The transverse strain of Hf5CN4 (R-3m) is to be brought to -0.433 %, within 0.040 %, by choosing the strain along [1-100] under uniaxial stress. Calculations use PET-MAD-S 1.6 in UPET 0.3.1. Only the settings -1.5, -0.75, +0.75 and +1.5 % are available for calculation.

A first calculation at -0.75 % gives 0.197 %.

The search has so far given a value that is too high. We used the fact that a crystal that is stretched in one direction usually shrinks across it to choose the next setting. That setting is +1.5 %. The result is -0.406 %.

This result matches the target of -0.433 % within the tolerance. The search ends here, after two runs.